The aim is to find, among 13 crystals of four elements, one with a minimum direct gap of 3.59 eV, within 0.20 eV. Candidates are calculated one by one with r2SCAN in VASP.

Each candidate's volume per atom is already known from earlier calculations, as listed below.

| candidate | structure | volume per atom (Å³) |
|---|---|---|
| MgZn2CdTe4 | Cm | 31.4 |
| In4GeP2Te | I-42m | 29.0 |
| NaAsNCl | R3m | 16.0 |
| LiHC2O2 | P-1 | 9.7 |
| ScAl2BiO6 | R3 | 10.4 |
| LuHf2TaO8 | I-4 | 11.3 |
| BaSrZr2O6 | Imm2 | 14.4 |
| ScGa2InS6 | P-3m1 | 20.9 |
| ZnBeSn2As4 | I-42m | 23.8 |
| Mg5HgTe3S3 | P3m1 | 28.4 |
| MgPb2TeSe2 | I4/mmm | 28.4 |
| La2LuInO6 | R3 | 15.3 |
| YAlIn2N4 | Cmmm | 12.0 |

The choice is guided by earlier results for crystals of four elements: where the volume per atom is larger, the minimum direct gap is mostly smaller.

Starting with YAlIn2N4 gives 0.90 eV. Too low. Next comes ScAl2BiO6, with a smaller volume per atom of 10.4 Å³. Result: 3.53 eV. The result lies within the tolerance, so this is the crystal being sought.